The task is to find, among 15 crystals of space group C2, one with a band gap of 0.95 eV to within 0.20 eV. I run PBE in VASP for one candidate after another.

Earlier calculations provide the mean nearest-neighbour distance for all candidates, as follows.

| candidate | mean nearest-neighbour distance (Å) |
|---|---|
| LaLuNb2O8 | 1.966 |
| AlGa2P3O12 | 1.588 |
| TiTaSi2Ge2 | 2.596 |
| Al3Ga3In2As6N2 | 2.233 |
| Si2TeS3 | 2.221 |
| MgSc6HfO12 | 1.995 |
| Ga3In2P5 | 2.425 |
| CaMgHN | 2.198 |
| Nb8AsP7 | 2.537 |
| CsRbTl2Bi4O8 | 2.288 |
| Li4NbSbO6 | 2.064 |
| Zr6TiGeO16 | 1.973 |
| AlGa5Sb4As2 | 2.569 |
| LiFeAs2O7 | 1.768 |
| GeC2O6 | 1.431 |

Earlier results for crystals of space group C2 show that those with a larger mean nearest-neighbour distance mostly have a smaller value of band gap. I use this to choose the next candidate.

The first candidate is TiTaSi2Ge2, with a band gap of 0.00 eV. That is too low, so I take a crystal with a smaller mean nearest-neighbour distance next: Ga3In2P5, whose mean nearest-neighbour distance is 2.425 Å. It gives 1.03 eV. This crystal meets the target, and I end the search.